For GaN (zinc blende) we are looking for the share of Ga replaced by Al that gives a shear modulus of 109.2 GPa, with a tolerance of 0.7 GPa. The calculations use PBEsol in VASP. The list of possible settings is short: 0, 25, 50, 75 and 100 %. Nothing outside that list can be run.

The first run is at 0 %, and it gives 106.4 GPa.

Since the first run sat at one end of the range and its value was already too low, there is only one direction left to go. So we move to 50 %, which gives 112.1 GPa.

Putting a straight line through the last two results puts the target at roughly 25 %. The closest setting is 25 %, and there we get 108.9 GPa.

This is close enough to 109.2 GPa, and we can stop after three runs.